Calculations with LDA, performed in VASP, are used to find the pressure at which BN (wurtzite) has a volume per atom of 5.75 Å³, allowing a deviation of 0.01 Å³. Calculations are available only at the settings 0, 2, 4 and 8 GPa.

Starting at 0 GPa, the calculation produces 5.78 Å³.

The value so far is too high. Since pressure lowers the volume per atom, the next run used 2 GPa, which gave 5.75 Å³.

The result falls within the tolerance, which ends the search after two runs.